# Screening of crystals of space group C2/c for a target band gap on the k-point mesh

The question addressed was which of 11 crystals of space group C2/c attains a band gap on the k-point mesh of 1.51 eV, within 0.05 eV. The band gap on the k-point mesh was calculated successively for single candidates, using PBE+U with VASP 6.6.1. Zero stands for any gap under 0.1 eV. The formation energy of each candidate is known from earlier calculations and is listed below.

```
candidate   formation energy (eV/atom)
Li2CoF5                          -2.73
Cs2Co3O4                         -1.31
Rb2ZnNi2O4                       -1.32
K3CoGe2O7                        -1.97
FeAgSi2O6                        -2.39
Rb3FeSi2O7                       -2.58
NaCrMo2O8                        -2.14
BaSrNiO3                         -2.33
Gd2SCl4                          -2.64
CaCoF5                           -3.12
NiHgAs2O7                        -1.40
```

For crystals of space group C2/c, it was found earlier that the band gap on the k-point mesh is mostly smaller where the formation energy is higher. This trend is used in selecting candidates.

FeAgSi2O6 was calculated first, yielding a band gap on the k-point mesh of 1.95 eV.

A result above the target was obtained, so K3CoGe2O7 was selected, having a higher formation energy of -1.97 eV/atom. The calculation gave 1.53 eV.

The target of 1.51 eV is thus met within the tolerance, and the search is concluded after two runs.